A crystal with a set bulk modulus, sought among crystals of space group P1 that contain phosphorus

A search is made among 11 crystals of space group P1 that contain phosphorus for a bulk modulus of 90.06 GPa, within 1.00 GPa. One candidate at a time is calculated, with PBEsol in the unnamed plane-wave code.

Values of mean nearest-neighbour distance from earlier calculations are given for each candidate in the table below.

| candidate | mean nearest-neighbour distance (Å) |
|---|---|
| AlGa10InAs2P10 | 2.3168 |
| Cd2SiGeAs3P | 2.3812 |
| AlGa3InBP6 | 2.2119 |
| Ga4In2As3P3 | 2.4144 |
| Al3Ga3As4P2 | 2.3944 |
| B3PC6N2 | 1.5861 |
| Al2Ga4As3P3 | 2.3832 |
| Mg2GeSnAsP3 | 2.4186 |
| ZnCdSn2As2P2 | 2.4526 |
| AlGa4InAs3P3 | 2.4013 |
| GaIn5As2P4 | 2.4853 |

The choice was guided by earlier results for crystals of space group P1 that contain phosphorus: where the mean nearest-neighbour distance is larger, the bulk modulus is mostly lower.

First candidate: ZnCdSn2As2P2. Result: 62.61 GPa. To bring the result up, Cd2SiGeAs3P is calculated next, with a smaller mean nearest-neighbour distance of 2.3812 Å. It gives 66.93 GPa. The value lies below the target. A smaller mean nearest-neighbour distance is therefore sought, and AlGa10InAs2P10, at 2.3168 Å, gives 73.82 GPa. From a straight line through the two latest results, a mean nearest-neighbour distance of about 2.1650 Å is expected to meet the target. AlGa3InBP6, with 2.2119 Å, is nearest among the remaining ones. Result: 89.90 GPa. The crystal sought has been found.